Searching crystals that contain nitrogen for a given band gap

We seek, among 12 crystals that contain nitrogen, one with a band gap of 4.467 eV (tolerance 0.200 eV). Candidates are calculated one by one with r2SCAN+rVV10 in VASP 6.6.1. The crystal structures had previously been relaxed with r2SCAN.

The candidates are listed below with their mean atomic mass, which is known beforehand.

```
candidate      structure  mean atomic mass (u)
ScAl3N4             P3m1                    23
Ba2SrSi6N2O12         P3                    33
TaNbCN            P4/mmm                    75
ZnReN2          P6_3/mmc                    70
TiTa5N3               Cm                   111
BeSiN2            Pmn2_1                    16
AlBN2               P3m1                    16
YSc2InN4              Cm                    44
GaIn3N4             P3m1                    59
HfMoN2O2            C2/m                    56
ScAlIn2N4          I-4m2                    45
NbAlN2              R-3m                    37
```

For crystals that contain nitrogen, earlier results show the band gap is mostly smaller where the mean atomic mass is higher. That points the way. The calculation for HfMoN2O2, taken first, gives 0.970 eV. The value is too low. Moving to a lower mean atomic mass, BeSiN2 (16 u) gives 4.535 eV. We have found the crystal matching 4.467 eV, after two runs.